Worked example: which biaxial strain in the (001) plane yields the wanted mean nearest-neighbour distance for NbSi2 (I4/mmm)

We want the biaxial strain in the (001) plane at which NbSi2 (I4/mmm) has a mean nearest-neighbour distance of 2.678 Å. A deviation of up to 0.002 Å is acceptable. The calculations use LDA in GPAW. The allowed settings are -0.5, 0, +0.5 and +1 %, and no others.

Start with a run at 0 %. This gives 2.657 Å. Physics helps here: stretching a crystal usually moves its atoms apart. The current value is too low. So we move to +1 %. Its result is 2.678 Å. That is close enough to 2.678 Å. No further run is needed.